Matching a chosen band gap among crystals of two elements: a worked exercise

Exercise: search 11 crystals of two elements for a band gap of 2.708 eV. The tolerance is 0.300 eV. We calculate one candidate at a time with PBEsol+D3(BJ) in VASP 6.6.1. The geometries used here come from an earlier relaxation with r2SCAN+D3(BJ).

For all candidates, the mean atomic mass is known in advance. The values are as follows.

| candidate | mean atomic mass (u) |
|---|---|
| C5F4 (P2_1/c) | 15 |
| SiF4 (C2/c) | 21 |
| C5Cl4 (P2_1/c) | 22 |
| In2O3 (Cmc2_1) | 56 |
| SnF4 (C2/c) | 39 |
| In2Se3 (Cmc2_1) | 93 |
| Bi8Te9 (R-3m) | 166 |
| GeF4 (C2/c) | 30 |
| Bi8Se9 (R-3m) | 140 |
| In2S3 (Cmc2_1) | 65 |
| CF4 (C2/c) | 18 |

Among crystals of two elements, a higher mean atomic mass mostly goes with a smaller band gap. This is known from earlier results. It helps us choose the next candidate.

The search begins with In2O3, which gives 0.602 eV.

The result falls short of the target. The next candidate should have a lower mean atomic mass. We take C5Cl4, whose mean atomic mass is 22 u, and obtain 2.120 eV.

The last result lies below the target. We pick C5F4, since its mean atomic mass of 15 u is lower. Its result is 2.978 eV.

The tolerance is met. We have found the crystal after three runs.